Search for the strain along [001] under uniaxial stress that brings the density of Sr2ZrSnO6 (I4/m) to 5.955 g/cm³, within 0.004 g/cm³. The values are calculated with PBEsol in VASP 6.6.1. Runs can be made only at -1.6, -0.8, 0, +0.8 and +1.6 %. Settings in between cannot be run.

A first calculation at 0 % yields 5.915 g/cm³. Because stretching a crystal usually lowers its density and the current value is too low, the next setting to try is -0.8 %. This yields 5.934 g/cm³.

From the last two runs, a straight line puts the target at about -1.68 %. At -1.6 % the value is 5.954 g/cm³. The tolerance is met. The search stops here.